### Identification of a crystal with a specified transverse speed of sound among crystals of space group Cmmm that contain tungsten

This section describes a search among 12 crystals of space group Cmmm that contain tungsten for a transverse speed of sound of 1.92 km/s, with a tolerance of 0.09 km/s. Calculations are performed with PET-OMAD-S in UPET, one candidate at a time. The following table lists the mean nearest-neighbour distance of every candidate, as known from earlier calculations.

<table>
<tr><th>candidate</th><th>mean nearest-neighbour distance (Å)</th></tr>
<tr><td>Ta2NbW3</td><td>2.7773</td></tr>
<tr><td>WSiGe</td><td>2.6282</td></tr>
<tr><td>NbWO4</td><td>1.9862</td></tr>
<tr><td>W2MoSe9</td><td>2.4479</td></tr>
<tr><td>WSnO4</td><td>2.0079</td></tr>
<tr><td>IrWO4</td><td>1.9733</td></tr>
<tr><td>CrW2O9</td><td>1.8488</td></tr>
<tr><td>AlW</td><td>2.6898</td></tr>
<tr><td>W2MoS3O6</td><td>2.0069</td></tr>
<tr><td>WMo2O9</td><td>1.8986</td></tr>
<tr><td>W2MoS6O3</td><td>2.1161</td></tr>
<tr><td>W2MoS8O</td><td>2.2677</td></tr>
</table>

Among crystals of space group Cmmm that contain tungsten, earlier results show that the transverse speed of sound is mostly lower where the mean nearest-neighbour distance is larger. The candidates are chosen with this in mind.

The search starts with W2MoS8O, which gives 3.15 km/s.

The last result exceeds the target. A candidate with a larger mean nearest-neighbour distance is therefore calculated: Ta2NbW3 (2.7773 Å), which yields 1.98 km/s.

With this result inside the tolerance, the crystal is identified as the one sought, after two runs.